Search over biaxial strain in the (0001) plane for a given minimum direct gap in Al6Sb3As2P (P3m1)

At which biaxial strain in the (0001) plane does the minimum direct gap of Al6Sb3As2P (P3m1) reach 0.49 eV, within 0.01 eV? This is answered with LDA calculations in SIESTA. Calculations can be carried out only at the following settings: 0, +0.75, +1.5 and +2.25 %.

A first run at 0 % yields 0.52 eV. With the first run at the end of the available range and its result too high, all remaining candidates lie on one side. +1.5 % is tried next and gives 0.45 eV. From a linear estimate through the last two runs, the target lies near +0.64 %. The run at +0.75 %, the closest available, gives 0.49 eV. Here the result falls within the tolerance, which concludes the search.